The task is to find the biaxial strain in the (0001) plane at which GaPbTe (R-3m) has a volume per atom of 31.769 Å³, to within 0.030 Å³. The calculations use rev-vdW-DF2 in VASP 6.6.1. The choice of settings is limited to -1.5, -1, -0.5 and 0 %.

The first run, at -1.5 %, gives 31.593 Å³.

The value so far is too low. Since stretching a crystal usually gives it more volume, the next run uses -0.5 %. It gives 32.006 Å³.

The last two runs define a line that meets the target near -1.07 %. Running at -1 %, the nearest setting, gives 31.785 Å³.

The deviation from the target of 31.769 Å³ is within the tolerance, so no further runs are needed.